This section locates, by r2SCAN+D3(BJ) calculations in VASP, the pressure for which the mean nearest-neighbour distance of P4S5 (P2_1/m) equals 2.1033 Å within 0.0006 Å. Calculations are available only at 0, 1, 2 and 3 GPa.

Starting at 2 GPa, we obtain 2.0993 Å.

The value so far is too low. Since pressure usually brings the atoms closer together, the next run used 1 GPa, which gave 2.1030 Å. This result lies within the tolerance, which ends the search after two runs.